The task is to find the biaxial strain in the (0001) plane for which the volume per atom of Mn5Si3 (P6_3/mcm) equals 11.81 Å³, allowing 0.05 Å³. Runs are done with PBE in SIESTA 5.4.2. Possible settings for the runs: -3, -1.5, 0, +1.5 and +3 % only.

Starting at 0 % gives 11.28 Å³. As the value is too low and stretching a crystal usually gives it more volume, the search moves to +3 %. This gives 11.78 Å³. Inside the tolerance, so search finished. Total: two runs.